## Setting the biaxial strain in the (001) plane to match a wanted strain normal to the plane for ZrHfNb2O8 (Pmm2)

We want to find the biaxial strain in the (001) plane at which ZrHfNb2O8 (Pmm2) has a strain normal to the plane of −0.51 %, give or take 0.06 %. The runs use PW91 in SIESTA. The set of settings that can be run is fixed to -1, -0.5, +0.5 and +1 %.

The first run, at −0.5 %, gives 0.28 %. The current result is too high. It is known that a crystal that is stretched in a plane usually gets thinner across it, so the search continues with +0.5 %. This gives −0.28 %. Going by a straight line through the two latest results, the target should be at roughly +0.91 %. So we take +1 %, the nearest available, and obtain −0.55 %. This meets the target within the tolerance. The search took three runs in total.